## Finding the biaxial strain in the (0001) plane at which MgCd2S3 (P3m1) reaches a given minimum direct gap

The question is at which biaxial strain in the (0001) plane the minimum direct gap of MgCd2S3 (P3m1) reaches 1.277 eV, within 0.010 eV. I answered it with PBEsol calculations in Quantum ESPRESSO. Runs are possible only at 0, +1.2, +2.4 and +3.6 %.

The first setting is 0 %. The result is 1.467 eV. With the first run at the limit of the range giving a value that was too high, every remaining setting lies on one side of it. Next in line was +2.4 %, which gave 1.386 eV. Since the last step helped but not enough, the next setting is +3.6 %, which gives 1.275 eV. That is close enough to 1.277 eV, so no further runs are needed. Between the runs, interpolation gives 1.277 eV at about +3.58 %.